You wanted to know what pressure brings the mean nearest-neighbour distance of TiBiO3 (cubic perovskite) to 2.135 Å, give or take 0.002 Å. I ran SevenNet-l3i5 calculations in SevenNet 0.13.0 to find out. We can run at 0, 2, 4 and 8 GPa, but not at anything in between or beyond those.

Starting at 0 GPa, I obtained 2.138 Å. So far the value had come out too high. As pressure usually brings the atoms closer together, the sensible next step was 4 GPa, and that run gave 2.122 Å. The target lies between the results at 0 GPa and 4 GPa, so the next run was at 2 GPa, in between. It gave 2.130 Å. So the search ends without a match. The target, 2.135 Å, falls between the results for the neighbouring settings 0 GPa and 2 GPa, and neither is within the tolerance. The closest result is 2.138 Å, for 0 GPa. On a straight line between the two, the target would be met at about 0.8 GPa.